For AlCuO2 (Pna2_1), the biaxial strain in the (010) plane giving a volume per atom of 10.90 Å³ within 0.02 Å³ is located by calculations with PBEsol in VASP 6.6.1. Runs can be performed at 0, +1, +2 and +3 %, and at no other setting.

At +2 %, the first run yields 11.12 Å³. It is known that stretching a crystal usually gives it more volume. As the value was too high, the search moved to 0 %, and the result was 10.91 Å³. This meets the target within the tolerance. In total, two runs were needed.